# Target formation energy among crystals of three elements

Which of 10 crystals of three elements has a formation energy of −2.4430 eV/atom, within 0.1000 eV/atom? Candidates were calculated one at a time with r2SCAN in VASP.

The candidates, with their mean nearest-neighbour distance from earlier calculations, were as follows.

| candidate | structure | mean nearest-neighbour distance (Å) |
|---|---|---|
| LaTiO3 | P3m1 | 2.1698 |
| TiPtSi2 | Pmma | 2.5262 |
| SnPb5S6 | C2/m | 2.9493 |
| HfGeO4 | P2_1/c | 1.9176 |
| InCuAu | half-Heusler | 2.6915 |
| V3WO8 | Cmmm | 1.9242 |
| AgSnPb | Fmmm | 3.0109 |
| MgMn2O4 | I4_1/a | 1.9392 |
| Zn2PbN2 | P-3m1 | 2.2184 |
| HfTiN2 | R3m | 2.0290 |

For crystals of three elements, a larger mean nearest-neighbour distance had mostly gone with a higher formation energy in earlier results, and this was used to decide which candidate to try. HfTiN2 came first and gave a formation energy of −1.6749 eV/atom. This was too high, so a crystal with a smaller mean nearest-neighbour distance came next: HfGeO4, whose mean nearest-neighbour distance was 1.9176 Å. It gave −2.8055 eV/atom. Drawing a straight line through the last two results gave a mean nearest-neighbour distance of about 1.9533 Å. MgMn2O4, at 1.9392 Å, was closest among those left and gave −2.3758 eV/atom. This was the crystal that was sought, and the search stopped after three runs.